We wish to know the biaxial strain in the (001) plane at which the density of CrB (Cmcm) comes to 6.165 g/cm³, give or take 0.010 g/cm³. Calculations with SevenNet-l3i5, carried out in SevenNet, will settle the question. We are restricted to the settings -1.6, -0.8, 0, +0.8 and +1.6 %, since runs are possible at these and at no others.

The first run, at 0 %, gives 6.222 g/cm³. It is known that stretching a crystal usually lowers its density. With the present result too high, that points us towards +1.6 %, and the calculation there gives 6.110 g/cm³. A straight line through the last two runs reaches the target at about +0.81 %. The nearest available setting is +0.8 %, which gives 6.165 g/cm³. That result is close enough to the target of 6.165 g/cm³, and the search ends after three runs.

Collecting the runs together in the order in which they were made gives the following table.

```
strain (%)  density (g/cm³)
0                     6.222
1.6                   6.110
0.8                   6.165
```